This search looks for the share of N replaced by As that brings the density of states near the Fermi level of ZrN (rock salt) to 0.461 states/eV per atom. A deviation of up to 0.007 states/eV per atom is accepted. All runs use PBEsol in the unnamed plane-wave code. Only the settings 0, 25, 50, 75 and 100 % were available for the runs.

A first calculation at 25 % returns 0.395 states/eV per atom.

The target is higher than this. A second point at 0 % is taken to find the direction. It returns 0.324 states/eV per atom.

The last two runs suggest, on a straight line, a setting of about 48 %. The closest available choice is 50 %, which gives 0.444 states/eV per atom.

The result moved toward the target but fell short. We continue to 100 %. This gives 0.512 states/eV per atom.

The runs at 50 % and 100 % lie on opposite sides of the target. The next setting, 75 %, lies between them. It yields 0.480 states/eV per atom.

The target of 0.461 states/eV per atom is not reached within the tolerance by any available setting. It lies between the results of the neighbouring settings 50 % and 75 %. The nearer result is 0.444 states/eV per atom, obtained with 50 %. A linear estimate places the target at about 62 %.